## The pressure at which TaInN2O (C2/m) reaches a desired volume per atom

To find where the volume per atom of TaInN2O (C2/m) comes to 11.5 Å³, within 0.1 Å³, we vary the pressure and calculate each setting with PBEsol in VASP. We can compute the crystal only at 0, 3, 6 and 12 GPa.

Starting at 6 GPa, we get 11.8 Å³. The value so far is too high. Since pressure lowers the volume per atom, the next run moves to 12 GPa, which gives 11.5 Å³. The value falls inside the tolerance around the target, which ends the search after two runs.